### Finding a crystal with a given elastic constant C44 among crystals that contain nitrogen

Among 10 crystals that contain nitrogen, which one has an elastic constant C44 close to 135 GPa? We accept anything within 7 GPa. Each run is a PET-OMAD-S calculation in UPET. Here is the formation energy of each candidate. We know these from earlier calculations.

| candidate | formation energy (eV/atom) |
|---|---|
| TiWCN (R3m) | -0.8195 |
| Ga6PN5 (P3m1) | -0.4539 |
| Hf3Ge3N8 (P-6) | -0.8117 |
| In3AsPN (P3m1) | 0.0352 |
| HfTaV2N4 (P3m1) | -1.3670 |
| YSc2AlN4 (P4/mmm) | -1.7131 |
| Y2Sc3GaN6 (R3) | -1.5616 |
| ScAl3N4 (Pm-3m) | -1.4184 |
| ZrTa2Nb2N5 (I4/mmm) | -1.3111 |
| AlGa5PN5 (P3m1) | -0.5914 |

For crystals that contain nitrogen, a higher formation energy mostly goes with a lower elastic constant C44. That is what earlier results show. So it guides which candidate we pick.

First up is ZrTa2Nb2N5, which gives 78 GPa. Too low. We move to YSc2AlN4, whose formation energy is lower at -1.7131 eV/atom. That gives 137 GPa. That is close enough to the target. This crystal is the one, and it took two runs to find.